At what pressure does the density of Si3Ge5 (P3m1) reach 4.33 g/cm³, within 0.02 g/cm³? Calculations with PBE in GPAW 26.7.0 answer this. The available settings are 0, 2, 4 and 6 GPa. No others can be computed.

Start at 0 GPa. This gives 4.12 g/cm³.
Current value: too low. Because pressure raises the density, we move to 4 GPa. Result: 4.34 g/cm³.
This is within the tolerance. The search ends.
An interpolation between runs puts exactly 4.33 g/cm³ at about 3.82 GPa.